Which share of Si replaced by Ge gives HfCo2Si2 (I4/mmm) a lattice parameter a of 5.219 Å, within 0.004 Å? Each run is an N12 calculation in VASP 6.6.1. Calculations can be done at 0, 25, 50, 75 and 100 % only.

First run at 25 %: 5.243 Å.

Too high. One run does not show which way to go, so a second run is made at 50 %: 5.261 Å.

Wrong direction. Next run on the other side, at 0 %: 5.222 Å.

This is within the tolerance, so the search ends.